At which strain along [001] under uniaxial stress does the volume per atom of HfNi2Si2 (I4/mmm) reach 13.98 Å³, within 0.01 Å³? Calculations with RPBE in SIESTA answer this. The choice is limited to -2, -1, 0, +1 and +2 %, since runs are possible only there.

The first run, at −1 %, gives 13.89 Å³. +1 % comes next and gives 13.95 Å³. It was chosen because the value so far is too low and stretching a crystal usually gives it more volume.

Through the last two results, a straight line meets the target at about +2.0 %, so the next run is at +2 %. It gives 13.98 Å³. This is within the tolerance, so the search ends after three runs.